**Search among films that contain gallium for a target band gap**

Among 8 films that contain gallium, we look for one with a band gap of 1.019 eV within 0.040 eV. The band gap is calculated for one candidate at a time with PBEsol in GPAW 26.7.0.

Previous calculations give the mean nearest-neighbour distance of all candidates. They are shown in the following table.

```json
[
  {"candidate": "MgMn2GaGe2(100)", "crystal structure": "–", "film": "8 Å, Ga at the surface", "mean nearest-neighbour distance (Å)": 2.5284},
  {"candidate": "GaAs(10-10)", "crystal structure": "wurtzite", "film": "6.9 Å", "mean nearest-neighbour distance (Å)": 2.4208},
  {"candidate": "GaMo6Sn(0001)", "crystal structure": "–", "film": "9 Å, Ga at the surface", "mean nearest-neighbour distance (Å)": 2.6508},
  {"candidate": "TiGaSb(100)", "crystal structure": "Fdd2", "film": "5.3 Å", "mean nearest-neighbour distance (Å)": 2.5998},
  {"candidate": "GaCuTe2(110)", "crystal structure": "I-42d", "film": "6.4 Å", "mean nearest-neighbour distance (Å)": 2.5330},
  {"candidate": "GaCuSe2(110)", "crystal structure": "I-42d", "film": "9.9 Å", "mean nearest-neighbour distance (Å)": 2.3708},
  {"candidate": "GaIn2As3(100)", "crystal structure": "Imm2", "film": "8.4 Å", "mean nearest-neighbour distance (Å)": 2.5140},
  {"candidate": "Al4GaAs5(100)", "crystal structure": "Imm2", "film": "6.0 Å", "mean nearest-neighbour distance (Å)": 2.4499}
]
```

We rely on a trend found in earlier results for films that contain gallium. A larger mean nearest-neighbour distance there mostly comes with a smaller band gap. This trend informs which candidate to try. The first calculation, for MgMn2GaGe2(100), gives 0.000 eV. This result is too low, so the next candidate should have a smaller mean nearest-neighbour distance. It is GaCuSe2(110), with a mean nearest-neighbour distance of 2.3708 Å, and gives 1.027 eV. This crystal is the one that was sought. Its value matches the target of 1.019 eV within the tolerance.